For Ba2CaMoO6 (Fm-3m), I need the biaxial strain in the (001) plane that brings the maximum zone-centre phonon frequency without LO shift to 762 cm⁻¹, within 3 cm⁻¹. The runs use PBE in VASP 6.6.1. My choice is limited to -3, -1.5, 0, +1.5 and +3 %.

At 0 % the result is 776 cm⁻¹.

Too high, direction unknown. I try −1.5 % and get 798 cm⁻¹.

From a straight line through the last two runs: about +1.0 %. Next run at +1.5 %, the closest I can use. Result: 762 cm⁻¹.

This is close enough to 762 cm⁻¹. The search ends after three runs.